## Strain along [010] under uniaxial stress as a means of setting the mean nearest-neighbour distance of SrZrO3 (Pnma)

The aim is to identify the strain along [010] under uniaxial stress for which SrZrO3 (Pnma) exhibits a mean nearest-neighbour distance of 2.1588 Å within 0.0010 Å. The calculations employ PBEsol as implemented in Quantum ESPRESSO. Calculations could be carried out only at -3, -2, -1 and 0 %.

The first run, at 0 %, gives 2.1732 Å. The current value is too high. As stretching a crystal usually moves its atoms apart, the appropriate next setting is −1 %, for which the calculation returned 2.1663 Å. The straight line through the preceding two runs meets the target at roughly −2.1 %. At the nearest available setting, −2 %, the result is 2.1595 Å. The value thus meets the target of 2.1588 Å within the stated tolerance, and the search ends here after three runs.